## Biaxial strain in the (10-10) plane needed for a chosen in-plane stress in AlIn4P5 (R3m)

The question is which biaxial strain in the (10-10) plane gives AlIn4P5 (R3m) an in-plane stress of 1.319 GPa, within 0.300 GPa. It was answered by calculations with PBE in VASP. Bear in mind that we can only look at -2.4, -1.2, +1.2 and +2.4 %, since those are the settings for which runs can be done here.

Starting from -1.2 %, the first result is -1.540 GPa.

The value so far is too low. Since more stretching needs more tensile stress, the next setting to try is +1.2 %, which gives 1.429 GPa.

That is close enough to the target of 1.319 GPa, and the search ends.

By interpolation between the runs, the value would equal 1.319 GPa at roughly +1.11 %.